Target: a work function of 5.456 eV, within 0.060 eV. The candidates are 13 single layers. Their work function is calculated one by one with PBEsol in Quantum ESPRESSO 7.5.

Earlier calculations supply the mean nearest-neighbour distance. The table gives it for every candidate.

```
candidate  mean nearest-neighbour distance (Å)
In2Hg2O5                                  2.26
HfWS4                                     2.44
ReMoTe4                                   2.69
TaWSe2S2                                  2.46
CoPtBr4                                   2.50
TiTeSe                                    2.61
NbMoS4                                    2.41
TaWS4                                     2.41
TiPBr                                     2.47
WMo3Te8                                   2.73
TiWTe2Se2                                 2.58
AuC12                                     1.56
ReWSe4                                    2.51
```

The candidates are single layers. For such single layers, earlier results link a larger mean nearest-neighbour distance with a smaller work function in most cases. The choice relies on this link.

The first candidate is HfWS4. Its work function comes out at 6.063 eV. Too high. The next pick is ReMoTe4, whose mean nearest-neighbour distance is larger, at 2.69 Å. The result is 4.405 eV. Drawn straight through the last two results, the line meets the target near 2.53 Å in mean nearest-neighbour distance. ReWSe4 comes nearest of the rest, at 2.51 Å. The value is 4.699 eV. The result is below the target. So a crystal with a smaller mean nearest-neighbour distance comes next: TaWSe2S2, at 2.46 Å. It yields 5.606 eV. This lies above the target. The search moves to a larger mean nearest-neighbour distance. The candidate is CoPtBr4 (2.50 Å), and it gives 4.927 eV. That is too low. The next candidate has a smaller mean nearest-neighbour distance. It is TiPBr, with a mean nearest-neighbour distance of 2.47 Å. It gives 5.450 eV. It matches the target of 5.456 eV. The search stops after six runs.